### Search for the share of P replaced by As that gives InP (zinc blende) a target mean nearest-neighbour distance

At which share of P replaced by As does the mean nearest-neighbour distance of InP (zinc blende) come to 2.62 Å, within 0.01 Å? Calculations with SevenNet-0, run in SevenNet, are used to answer this. No settings other than 0, 25, 50, 75 and 100 % are available for runs.

The first run is made at 0 %. Result: 2.58 Å. An extreme setting was used first and produced a result below the target. Only one side of the range is left to search. 25 % gave 2.59 Å. Not far enough yet. Continuing in the same direction, the run at 75 % gives 2.62 Å. This is within the tolerance of the target, and the search ends.